## ZrHf (Cmmm): matching a target lattice parameter a by adjusting the pressure

This search asks which pressure gives ZrHf (Cmmm) a lattice parameter a of 3.205 Å, within 0.002 Å. The calculations are done with PBE in GPAW 26.7.0. Runs can be done at 0, 1.5, 3 and 4.5 GPa, but not at any setting in between or beyond.

We start at 4.5 GPa and get 3.159 Å. The current result is too low. Given that pressure usually shortens the lattice parameters, the setting 3 GPa is the sensible next step, and it yields 3.174 Å. From a straight line through the two latest results, the target should be reached at about -0.1 GPa. Running at 0 GPa, the nearest option, gives 3.204 Å. This lies within the tolerance, and we stop here after three runs.

The following table gathers the runs above, listed in the sequence in which they were performed.

```
pressure (GPa)  a (Å)
4.5             3.159
3               3.174
0               3.204
```